### Search over biaxial strain in the (100) plane for the target strain normal to the plane of TaNbW2Mo2 (Amm2)

This search looks for the biaxial strain in the (100) plane at which the strain normal to the plane of TaNbW2Mo2 (Amm2) comes to −1.2 %, within 0.1 %, using PBEsol in VASP 6.6.1. We can run calculations only at -1.6, -0.8, +0.8 and +1.6 %.

At −0.8 %, the first calculation yields 0.6 %. The current result is too high, and a crystal that is stretched in a plane usually gets thinner across it. The next run therefore uses +1.6 % and yields −1.2 %. After two runs, the setting +1.6 % gives −1.2 % and so meets the target.